A target minimum direct gap of 2.98 eV for Zn3BeTe4 (Cm), within 0.01 eV, is approached by varying the strain along [001] under uniaxial stress, with each run computed using PBE0@PBE in GPAW. The crystal structures had been relaxed beforehand with PBE. Only the settings 0, +1, +2 and +3 % were accessible to the calculations.

A value of 3.04 eV results from the initial calculation at +2 %.

A value above the target is obtained, so a second point is required to establish the trend. At +3 %, 2.98 eV results.

With this value, the target of 2.98 eV is reached within the tolerance after two runs, and the search was stopped.